The aim is to find the thickness of a film with (110) faces that brings the net spin moment per atom of MnAl2Ni (P4/mmm) to 0.80 μB, within a tolerance of 0.01 μB. The calculations are carried out with r2SCAN in the unnamed plane-wave code. Only the settings 4, 5.9, 7.9 and 9.9 Å were available for the calculations.

At 5.9 Å, the result was 0.93 μB. The value exceeds the target, and one run alone does not indicate the direction. A second run at 4 Å gave 1.02 μB. The direction taken was wrong. The next calculation, at 7.9 Å on the other side, gave 0.80 μB. The result agrees with the target of 0.80 μB within the tolerance, so no further runs are needed. The search took three runs.

A complete record of the runs, arranged in the order in which they were performed, is given below.

| thickness (Å) | net moment per atom (μB) |
|---|---|
| 5.9 | 0.93 |
| 4 | 1.02 |
| 7.9 | 0.80 |